At what strain along [110] under uniaxial stress does the mean nearest-neighbour distance of CdHg4S5 (I-4m2) come to 2.5944 Å, to within 0.0004 Å? I looked for it with PET-OMat-S, run in UPET. I can only run it at 0, +1.5, +3 and +4.5 %.

At 0 %, the first result is 2.5889 Å. Right now the value is too low. Since stretching a crystal usually moves its atoms apart, I moved to +1.5 %. The value there is 2.5917 Å. Drawing a straight line through the last two points puts the target near +2.9 %. The nearest setting I can use is +3 %. It gives 2.5946 Å. That is close enough to the target of 2.5944 Å, and I stopped there.